My aim was to find the shear strain between [010] and [001] for which the band gap of AlGaBP3 (C222_1) comes to 2.458 eV with an accuracy of 0.006 eV. I did this with PBE0@PBE in GPAW. All structures were taken from an earlier relaxation with PBE. My calculations are limited to the settings 0, +1.5, +3 and +4.5 %.

The first calculation was at 0 %, and the result was 2.522 eV.

The starting setting was already at the limit of the range, and the value was too high, so only one direction was left to search. The run with +3 % gave 2.459 eV. Since this lies within the tolerance, I took it as the final result and stopped.